### Finding the biaxial strain in the (001) plane that gives SiSn3C4 (P-43m) a chosen density

My aim was to find the biaxial strain in the (001) plane for which the density of SiSn3C4 (P-43m) comes to 6.455 g/cm³ with an accuracy of 0.010 g/cm³. I did this with LDA in the unnamed plane-wave code. The settings available to me were -1.6, -0.8, 0, +0.8 and +1.6 %, and no others.

I began with a run at 0 %, which gave 6.402 g/cm³. Because stretching a crystal usually lowers its density, and my value was too low, I tried -1.6 % next and obtained 6.519 g/cm³. A linear estimate from the last two runs put the target at about -0.72 %. I could not use that value exactly, so I ran -0.8 % instead and obtained 6.459 g/cm³. The result is within the tolerance, which ended the search after three runs.